### Sheets that contain silicon: search for a given band gap

Goal: find among 10 sheets that contain silicon a crystal whose band gap is 0.5 eV, within 0.1 eV. Each candidate was calculated separately with PBE in CP2K.

The mean nearest-neighbour distance of each candidate was already known from earlier calculations and is listed below.

```
candidate   mean nearest-neighbour distance (Å)
Ta2SiS2                                    2.51
Ta2SiSe2                                   2.57
Si5C3                                      1.86
SiTe2                                      2.73
Ta2SiTe2                                   2.66
SiSn2S6                                    2.42
Si4BrN4Cl3                                 2.01
SiSe2                                      2.49
CdSiCl6                                    2.30
Sc4SiCl4O                                  2.50
```

For sheets that contain silicon, earlier results indicated that the band gap is mostly smaller where the mean nearest-neighbour distance is larger. The choice was guided by this.

The first candidate was Sc4SiCl4O, and its band gap came out as 0.0 eV.

The result fell short of the target, so we went to SiSn2S6, whose mean nearest-neighbour distance of 2.42 Å is smaller. It gave 1.2 eV.

A linear estimate gave about 2.47 Å for the mean nearest-neighbour distance. The closest candidate left was SiSe2, with 2.49 Å, and it came out at 0.5 eV.

This was the crystal we were looking for, so the search ended after three runs.